At which strain along [110] under uniaxial stress does the volume per atom of AlCuSe2 (I-42d) come to 20.898 Å³, within 0.010 Å³? We determine this with LDA in VASP. The available settings are 0, +0.75, +1.5 and +2.25 %, and no others.

At +2.25 %, the first run yields 20.972 Å³. The value so far is too high. Since stretching a crystal usually gives it more volume, the next run moves to +1.5 %, which gives 20.918 Å³. This moves toward the target without reaching it, so the next run lies further on, at +0.75 %. It gives 20.864 Å³. The search ends without a match. Between +0.75 % and +1.5 % the results pass 20.898 Å³, but neither is close enough. The best of them is +1.5 %, which gives 20.918 Å³. Interpolating linearly between the two results gives roughly +1.22 % for the target.